At which biaxial strain in the (100) plane does the density of NaLiAl2O4 (Pc) reach 2.647 g/cm³, within 0.007 g/cm³? This is answered here by calculations with MACE-MPA-0 in MACE. For reference, the available settings are -2, -1, 0, +1 and +2 %, and no others.

At 0 %, the first calculation yields 2.588 g/cm³. It is known that stretching a crystal usually lowers its density. With the current value too low, the next setting to try is −1 %, which yields 2.625 g/cm³.

A linear estimate based on the two most recent runs points to about −1.6 %. Running at the nearest setting, −2 %, gives 2.662 g/cm³. Between −2 % and −1 %, two adjacent settings, the result passes the target of 2.647 g/cm³ without landing within the tolerance. The nearer one is −2 %, which gives 2.662 g/cm³. A linear estimate places the target at about −1.6 %.